We search 11 crystals of space group I4mm that contain nitrogen for a maximum zone-centre phonon frequency without LO shift of 674.57 cm⁻¹. The tolerance is 7.00 cm⁻¹. Candidates are calculated one at a time with PET-OMat-S in UPET 0.3.1.

The table gives the known mean atomic mass of each candidate:

```
candidate   mean atomic mass (u)
Sc2AlIn2N5                  41.7
HfTi2C2N                    52.0
Hf2Ti2NbN5                  61.6
ZrHf2CN2                    81.4
Sc2AlGa2N5                  32.6
HfTi3NbN5                   48.5
WMoN2                       77.0
YSc3In3N7                   47.6
Ti2NbCN2                    38.1
HfTiCrN3                    53.4
ZrTiNbN3                    45.7
```

Among crystals of space group I4mm that contain nitrogen, a higher mean atomic mass mostly goes with a lower maximum zone-centre phonon frequency without LO shift. Earlier results show this. It guides which candidate to try next.

Starting with ZrTiNbN3, we obtain 611.29 cm⁻¹. The result is too low. Sc2AlGa2N5 has a lower mean atomic mass, namely 32.6 u. It comes out at 742.51 cm⁻¹. Linear estimate from the last two results: mean atomic mass about 39.4 u. Closest remaining candidate Ti2NbCN2 (38.1 u) gives 668.76 cm⁻¹. The target was 674.57 cm⁻¹. This crystal meets it, so the search stops here.